The task is to find, among 10 crystals of space group P-3m1, a crystal with a shear modulus of 197 GPa, within 6 GPa. Each candidate is calculated in turn with PET-OMat-S in UPET 0.3.1. Earlier work has given us the mean nearest-neighbour distance for all candidates, shown in the following table.

```
candidate,mean nearest-neighbour distance (Å)
TaMoC2,2.233
Sc2ZrN3,2.263
Na6BiP,3.005
CdNiSn2,2.686
ZrWN2,2.230
ZnNiSn2,2.587
Zr4Sn2CN,2.496
Ni2Ge3,2.477
NbAlSiC,2.300
AlCu2Ag,2.615
```

In earlier results for crystals of space group P-3m1, mean nearest-neighbour distance and shear modulus mostly move in opposite directions: a larger mean nearest-neighbour distance tends to mean a lower shear modulus.

The first candidate is Zr4Sn2CN, with a shear modulus of 71 GPa. The value falls short, so we look for a smaller mean nearest-neighbour distance. ZrWN2 has 2.230 Å and gives 194 GPa. That meets the target of 197 GPa, and this crystal is the one we were after.